Target: mean nearest-neighbour distance = 2.493 Å ± 0.020 Å. Candidates: 12 crystals that contain nickel. Method: PET-OMat-S in UPET 0.3.1, one candidate per run. The mean atomic mass of each candidate is already known and is listed below.

```
candidate    structure  mean atomic mass (u)
Fe2NiPdB2         Fmm2                  49.7
Al2NiAu           P3m1                  77.4
Ti2CoNiO6           R3                  30.9
Ni3Sn            Fm-3m                  73.7
Mn3Fe2Ni5       P4/mmm                  57.0
Fe2CoNi2Pt3        R3m                 109.2
Co2NiB            Pnma                  46.8
Ni3MoSi2Ge2         Pm                  59.2
CoNi2Si6          Immm                  38.3
Co2Ni2SiGe        P3m1                  56.0
Ta2Ni           I4/mcm                 140.2
Al5Co2NiIr2       P2/m                  69.6
```

In earlier results for crystals that contain nickel, the mean nearest-neighbour distance mostly rises with the mean atomic mass: a higher mean atomic mass goes with a larger mean nearest-neighbour distance. The candidates are chosen accordingly.

Calculation begins with Fe2NiPdB2, which gives 2.188 Å. The value is below the target, which calls for a higher mean atomic mass. Al2NiAu, at 77.4 u, gives 2.556 Å. A linear estimate gives about 72.7 u for the mean atomic mass required. Among the candidates not yet calculated, Ni3Sn is closest at 73.7 u. Its result is 2.564 Å. For Ni3Sn the value departs from the target against the expected trend. Factors other than the mean atomic mass evidently contribute, and the search proceeds. Since the value lies above the target, Al5Co2NiIr2 is chosen for its lower mean atomic mass of 69.6 u. It yields 2.509 Å. This crystal is the one sought, and the search ends after four runs.